The question to be answered is which of 10 films with (110) faces that contain sulfur has an ionisation energy of 6.921 eV, within 0.060 eV. The ionisation energy is calculated for one candidate at a time with HSE06@PBE in GPAW. The calculations were performed on structures previously relaxed with PBE.

Earlier calculations provide the band gap for every candidate, as given in the following table.

| candidate | crystal structure | film | band gap (eV) |
|---|---|---|---|
| Cd5Te3S2(110) | – | 12 Å, S at the surface | 1.40 |
| Si4SO7(110) | – | 12 Å, S at the surface | 4.35 |
| ZnS(110) | zinc blende | 15.4 Å | 3.34 |
| InAgS2(110) | I-42d | 6.3 Å | 2.46 |
| Si5Se2S8(110) | – | 10 Å, Se at the surface | 3.14 |
| SnSeS(110) | Imma | 10.8 Å | 1.29 |
| Y2Si2SO6(110) | – | 11 Å, S at the surface | 5.42 |
| CdS(110) | zinc blende | 10.5 Å | 2.37 |
| Cd2TeS(110) | – | 9 Å, S at the surface | 1.56 |
| AgPS3(110) | C2/m | 5.7 Å | 2.75 |

Earlier results for films with (110) faces that contain sulfur show that those with a larger band gap mostly have a higher ionisation energy. This is used to guide the choice of the next candidate.

For Y2Si2SO6(110), taken first, the ionisation energy comes out as 7.490 eV. Since the result exceeds the target, the next candidate should have a smaller band gap. Si4SO7(110) is chosen (4.35 eV), and 7.963 eV is obtained. The outcome for Si4SO7(110) moves away from the target, so the band gap is seen to be an imperfect guide. The search is continued with the remaining candidates. A value above the target calls for a crystal with a smaller band gap. The choice falls on CdS(110) (2.37 eV), which yields 6.637 eV. The linear estimate from the last two results is a band gap of about 2.79 eV. Since AgPS3(110), at 2.75 eV, is the closest candidate remaining, it is calculated next, giving 6.498 eV. The result for AgPS3(110) has moved away from the target, contrary to the rule of thumb, so the band gap is evidently not all that matters. The search is nevertheless continued. As the result is too low, ZnS(110) is taken next, its band gap of 3.34 eV being larger. The calculation gives 6.896 eV. This crystal is therefore the one sought, and the search is ended.